To find the biaxial strain in the (010) plane that gives W3MoSi7Ge (Pm) a mean nearest-neighbour distance of 2.54 Å (within 0.01 Å), I ran a series of PET-OMat-S calculations in UPET. The set of settings is fixed at -3, -2, -1 and 0 %, and runs outside that set are not possible.

At 0 % the result is 2.61 Å. So far the result is too high, and because stretching a crystal usually moves its atoms apart, the search moves to -2 %. That run gives 2.56 Å.

A straight line through the last two runs reaches the target at about -2.8 %. The nearest available setting is -3 %, which gives 2.54 Å. That falls within the tolerance around the target, which ends the search.

For reference, the table below lists every run from above in the order they were run.

```
strain (%),mean nearest-neighbour distance (Å)
0,2.61
-2,2.56
-3,2.54
```